The search concerns 12 crystals that contain lead, and the goal is a bulk modulus of 88.35 GPa, within 5.00 GPa. With PBE in the unnamed plane-wave code, the candidates are calculated one at a time.

Values of the formation energy, known from earlier calculations, are available for all candidates and are gathered below.

| candidate | structure | formation energy (eV/atom) |
|---|---|---|
| Sr2HfPbO6 | Fm-3m | -2.44 |
| SiPb3Se | P3m1 | 0.03 |
| HfTiPb2O6 | P4/mmm | -2.36 |
| Si14GePb | P-42m | 0.09 |
| Ba2MoPbO6 | P4/mmm | -2.02 |
| ScPb2SbO6 | P4/mmm | -1.77 |
| MoPb2 | P6_222 | 0.72 |
| SnPb3Te3Se | P4/mmm | -0.40 |
| PbZrO3 | cubic perovskite | -2.42 |
| SiGe2Pb3C6 | P31m | 0.97 |
| Pb4Te2SeS | P2/m | -0.47 |
| GePb4C3 | P-43m | 1.27 |

In the search that follows, one guide is the trend seen earlier for crystals that contain lead: where the formation energy is higher, the bulk modulus is mostly lower.

A first calculation, for SiPb3Se, yields a bulk modulus of 19.69 GPa. This is too low, so a crystal with a lower formation energy comes next: Ba2MoPbO6, with -2.02 eV/atom. It gives 83.82 GPa. Here the target of 88.35 GPa is met, and the crystal in question has been found after two runs.